Which of the crystals that contain indium has the wanted maximum zone-centre phonon frequency without LO shift

This search covers 10 crystals that contain indium. The target is a maximum zone-centre phonon frequency without LO shift of 311 cm⁻¹, within 10 cm⁻¹, and each candidate gets its own PBE+D3(BJ) run in CP2K 2026.2.

The table lists the mean nearest-neighbour distance of each candidate from earlier calculations.

| candidate | mean nearest-neighbour distance (Å) |
|---|---|
| GaInSb2 (P3m1) | 2.718 |
| In2TeS2 (I4/mmm) | 2.830 |
| In2AsP (Pmn2_1) | 2.584 |
| GaInAs2 (P3m1) | 2.519 |
| InSn (NiAs type) | 3.088 |
| AlInSe3 (P6_3/mmc) | 2.560 |
| GaInN2 (P3m1) | 2.011 |
| LiInO2 (R-3m) | 2.225 |
| GaInP2 (P3m1) | 2.432 |
| AlIn2Sb3 (P3m1) | 2.750 |

Among crystals that contain indium, mean nearest-neighbour distance and maximum zone-centre phonon frequency without LO shift mostly move in opposite directions: a larger mean nearest-neighbour distance tends to mean a lower maximum zone-centre phonon frequency without LO shift. This guides our choice.

For GaInN2, the first candidate, the maximum zone-centre phonon frequency without LO shift is 643 cm⁻¹. Too high. Next is GaInSb2, whose mean nearest-neighbour distance is larger, at 2.718 Å. The result is 222 cm⁻¹. A straight line through the last two results puts the target at a mean nearest-neighbour distance of about 2.569 Å. Of the remaining crystals, AlInSe3 comes nearest (2.560 Å). It gives 356 cm⁻¹. The linear estimate is a mean nearest-neighbour distance of about 2.613 Å. The closest remaining candidate is In2AsP, at 2.584 Å, which gives 316 cm⁻¹. That matches 311 cm⁻¹. The search ends after four runs.